**Finding the biaxial strain in the plane normal to [001] at which VPt2 (Immm) reaches a target pressure**

The aim was to find the biaxial strain in the plane normal to [001] that brings the pressure of VPt2 (Immm) to 5 GPa, within a tolerance of 1 GPa, on the basis of PBEsol calculations carried out in the unnamed plane-wave code. Runs can be carried out only at -1.52, -0.55, +1.86 and +2.76 %, with no intermediate settings.

We began at +1.86 %, which yields -6 GPa.

It is known that stretching a crystal lowers the pressure in it. As the value reached so far is too low, the search moves to the side this points to, where -1.52 % gives 5 GPa.

With this result inside the tolerance, the search stops, having taken two runs in total.